Target: band gap of 3.31 eV ± 0.10 eV among 10 crystals of three elements. Candidates are calculated one by one with HSE06 in VASP 6.6.1. Structures were relaxed beforehand with PBEsol. Already available for all candidates is the mean atomic mass:

| candidate | mean atomic mass (u) |
|---|---|
| HgSnSe (P4/nmm) | 132.76 |
| CsVSb (P4/nmm) | 101.87 |
| GaInTe2 (I4/mcm) | 109.94 |
| NaCuS (P4/nmm) | 39.53 |
| TaSbO5 (Amm2) | 54.67 |
| InBiS2 (P-6m2) | 96.98 |
| ScB3N4 (P-43m) | 16.68 |
| Al4SbAs3 (P-43m) | 56.81 |
| AlInSe3 (Cc) | 75.74 |
| ZrCoBi (half-Heusler) | 119.71 |

In earlier results for crystals of three elements, mean atomic mass and band gap mostly move in opposite directions: a higher mean atomic mass goes with a smaller band gap. The next candidate is chosen on that basis. First candidate: Al4SbAs3, band gap 1.40 eV. The result is too low. Moving to a lower mean atomic mass, ScB3N4 at 16.68 u gives 4.22 eV. From the last two results on a straight line, the target lies at about 29.63 u in mean atomic mass. The run on NaCuS (39.53 u) gives 1.66 eV. After three runs, no crystal was found. The search rule and the results point to a mean atomic mass from 16.68 u to 39.53 u. No remaining candidate lies in that window. Closest so far: ScB3N4, with 4.22 eV.